Our target is a volume per atom of 14.049 Å³ for Sc4S3O3 (P2/m), within 0.100 Å³. We vary the pressure and calculate each setting with r2SCAN+D3(BJ) in the unnamed plane-wave code. We restrict the search to 0, 4, 8, 12 and 16 GPa, since the setup allows runs at these settings only.

The first result is 15.489 Å³, at 0 GPa. The result so far is too high. Since pressure lowers the volume per atom, the search moves to 8 GPa, which gives 14.452 Å³. A straight line through the last two runs reaches the target at about 11.1 GPa. The nearest available setting is 12 GPa, and it gives 14.042 Å³. The result matches 14.049 Å³ within the tolerance, and the search stops after three runs.